### Finding the strain along [1-100] under uniaxial stress that gives SrGa2 (P6/mmm) a target mean nearest-neighbour distance

The task is to find the strain along [1-100] under uniaxial stress that gives SrGa2 (P6/mmm) a mean nearest-neighbour distance of 2.7747 Å, to within 0.0040 Å. The runs use PET-MAD-S 1.6 in UPET. Calculations are available only at the following settings: -4.5, -3, -1.5 and 0 %.

The first run, at 0 %, gives 2.8011 Å.
The value so far is too high. Since stretching a crystal usually moves its atoms apart, the next run moves to −1.5 %, which gives 2.7744 Å.
This meets the target: at −1.5 % the value is 2.7744 Å, after two runs.
An interpolation between the runs gives about −1.48 % for exactly 2.7747 Å.